**Selecting from crystals of space group R-3m by effective electron mass**

The aim is to find, among 11 crystals of space group R-3m, a crystal whose effective electron mass is 0.21 mₑ within 0.03 mₑ. Each candidate is calculated in turn with r2SCAN in GPAW 26.7.0.

The table lists the band gap for each candidate, taken from earlier calculations.

| candidate | band gap (eV) |
|---|---|
| HgPbS2 | 0.36 |
| TlBiS2 | 0.66 |
| CsBiF4 | 5.14 |
| CaSnN2 | 0.59 |
| InCuO2 | 0.65 |
| ScCuF4 | 1.05 |
| Cs2O | 1.32 |
| MgGeO2 | 1.24 |
| K2CaC2O6 | 5.14 |
| K4ZnAs2 | 1.15 |
| RbN3 | 4.47 |

Earlier results for crystals of space group R-3m link band gap and effective electron mass: where the band gap is larger, the effective electron mass is mostly larger. This rule guides the search.

1. CaSnN2 comes first. Its effective electron mass is 0.28 mₑ.
2. Too high, so the search moves to a smaller band gap. HgPbS2, at 0.36 eV, gives 0.20 mₑ.

Its result matches the target of 0.21 mₑ within the tolerance, and the search stops after two runs.